### Candidate search for a given work function among films with (010) faces that contain silicon

Target: a work function of 4.402 eV, within 0.050 eV, among 12 films with (010) faces that contain silicon. Candidates are calculated one at a time with PBE in the unnamed code.

For each candidate, the mean nearest-neighbour distance is already available from earlier calculations. Values are listed below.

```
candidate           crystal structure                     film  mean nearest-neighbour distance (Å)
TiPtSi2(010)                        –   9 Å, Si at the surface                               2.4202
Ni2SiGe(010)                   P2_1/m                    3.4 Å                               2.2454
SiGe2Sn3C6(010)                    Cm                    5.1 Å                               1.8879
PtSi(010)                        Pnma                    5.5 Å                               2.3969
Ba3Al2Si2(010)                   Immm                    7.7 Å                               2.9241
NiIrSi2(010)                   Pmc2_1                    6.0 Å                               2.2991
CaZrSi2(010)                     Amm2                    4.1 Å                               2.6208
Ni4Si2GeSn(010)                     –  12 Å, Sn at the surface                               2.3218
Ni2Pd2PtSi2Ge(010)                  –  12 Å, Pt at the surface                               2.3707
W2MoSi6(010)                     Fmmm                   15.7 Å                               2.5775
TiPtSi(010)                      Pnma                    3.8 Å                               2.5187
Ni2PtIrSi2Ge2(010)                  –  12 Å, Ir at the surface                               2.3571
```

For films with (010) faces that contain silicon, earlier results indicate that work functions mostly fall as mean nearest-neighbour distances rise. Candidates are chosen accordingly.

1. First candidate: NiIrSi2(010). Its work function is 4.806 eV.
2. A candidate with a larger mean nearest-neighbour distance should bring the value down. The next one is TiPtSi(010), whose mean nearest-neighbour distance is 2.5187 Å, and it gives 4.428 eV.

This crystal satisfies the search for 4.402 eV. Total: two runs.